Finding the biaxial strain in the (001) plane that gives GaP (zinc blende) the maximum zone-centre phonon frequency without LO shift we want

We run VASP with PBE on GaP (zinc blende) and change the biaxial strain in the (001) plane until the maximum zone-centre phonon frequency without LO shift lands on 327.11 cm⁻¹, within 0.90 cm⁻¹. The runs are limited to 0, +1.2, +2.4 and +3.6 %, and nothing in between.

We begin with 0 %, which gives 343.62 cm⁻¹.

Starting at an end of the range, we get a value that is too high. That leaves one direction to search in. +1.2 % comes next and gives 337.79 cm⁻¹.

A straight line through the last two runs hits the target at about +3.4 %. The nearest setting we can use is +3.6 %, and it gives 326.49 cm⁻¹.

Close enough: the result sits within the tolerance, so the search ends here.